Target: a mean nearest-neighbour distance of 2.508 Å, within 0.010 Å. Candidates: 10 crystals that contain phosphorus. Method: PBEsol in SIESTA 5.4.2, one calculation at a time. For each candidate the mean atomic mass is available in advance:

| candidate | structure | mean atomic mass (u) |
|---|---|---|
| Ga3InP4 | P3m1 | 55.99 |
| Y2PBrCl2 | Pmmm | 59.93 |
| LiCo6P4 | P-6m2 | 44.04 |
| Li4Zn4SbP3 | P-43m | 42.00 |
| MgAgP | P4/nmm | 54.38 |
| AlIn5Sb4P2 | P3m1 | 95.84 |
| ZrNiP2 | P4/nmm | 52.97 |
| Al3Ga2AsP4 | Imm2 | 41.92 |
| TaNb2WP4 | Amm2 | 84.31 |
| CsMn2P2 | I4/mmm | 60.95 |

In crystals that contain phosphorus, the mean nearest-neighbour distance is mostly larger where the mean atomic mass is higher. Earlier results show this, and we use it to choose. First candidate: ZrNiP2, giving 2.446 Å. The last result is too low. So a crystal with a higher mean atomic mass is next: CsMn2P2, with 60.95 u. It gives 2.517 Å. This is the crystal that was sought.